Tuning the entropy at 298 K of ZnSe (zinc blende) by share of Zn replaced by Cd

At which share of Zn replaced by Cd does the entropy at 298 K of ZnSe (zinc blende) reach 39.85 J/(K·mol of atoms), within 0.30 J/(K·mol of atoms)? Calculations with PBEsol in VASP answer this. Calculations can be done for 0, 25, 50, 75 and 100 % and for no other setting.

The first run, at 100 %, gives 43.03 J/(K·mol of atoms). The first run sat at the edge of the available settings. Its value came out too high. All remaining candidates lie on one side, and 75 % is next. It yields 41.37 J/(K·mol of atoms). The last two runs, joined by a straight line, hit the target near 52 %. The closest available setting is 50 %, which gives 39.69 J/(K·mol of atoms). This falls within the tolerance of the target value, 39.85 J/(K·mol of atoms). The search ends after three runs.